Among 10 crystals of space group Amm2 that contain oxygen, is there one whose density comes to 9.85 g/cm³, within 0.20 g/cm³? The density of each candidate is worked out in turn, using rSCAN in VASP 6.6.1.

For every candidate, the mean atomic mass is known in advance:

```
candidate   mean atomic mass (u)
Al3InO4                    32.47
AlIn3O4                    54.43
BaTiO3                     46.64
Zr2SnPb3O9                 71.12
BaSrHf2O6                  67.79
Hf2SnPb3O9                 82.75
BaCaHf2O6                  63.04
TaPb2BiO6                  90.03
IrWO5                      65.15
BaHf2PbO6                  79.75
```

Among crystals of space group Amm2 that contain oxygen, a higher mean atomic mass has usually gone hand in hand with a higher density. That pattern steers the search.

For BaSrHf2O6, the first crystal calculated, the density is 7.99 g/cm³. To bring the value up, the next choice has a higher mean atomic mass: Hf2SnPb3O9, at 82.75 u, giving 9.80 g/cm³. This is the crystal being sought, so the search ends here.